At what biaxial strain in the (001) plane does Si5GeN8 (Cc) have a mean nearest-neighbour distance of 1.761 Å, within 0.001 Å? CHGNet 0.3.0 runs in the chgnet package are used to find out. Runs are possible only at -1, 0, +1 and +2 %.

At +1 %, the first result is 1.756 Å.

Current value: too low. It is known that stretching a crystal usually moves its atoms apart. Accordingly, +2 % comes next and gives 1.762 Å.

Here the search ends, since the result is within the tolerance.